Which of the crystals that contain oxygen has the wanted shear modulus

Which crystal, of 8 crystals that contain oxygen, reaches a shear modulus of 87 GPa, within 4 GPa? Candidates are calculated singly with AM05 in Quantum ESPRESSO. From earlier calculations, the volume per atom is known for every candidate:

| candidate | structure | volume per atom (Å³) |
|---|---|---|
| CdO | rock salt | 13.106 |
| SrO | P6_3/mmc | 20.110 |
| CdO | zinc blende | 16.441 |
| SrO | zinc blende | 21.531 |
| ZrO2 | fluorite | 10.829 |
| TiO2 | fluorite | 9.077 |
| HfO2 | fluorite | 10.635 |
| TiCO4 | F-43m | 16.372 |

The choice is guided by earlier results for crystals that contain oxygen: where the volume per atom is larger, the shear modulus is mostly lower. CdO (zinc blende) comes first. Its shear modulus is 17 GPa. The result falls short of the target, so a crystal with a smaller volume per atom follows. TiO2, with 9.077 Å³, gives 89 GPa. The result lies within the tolerance, so this is the crystal being sought.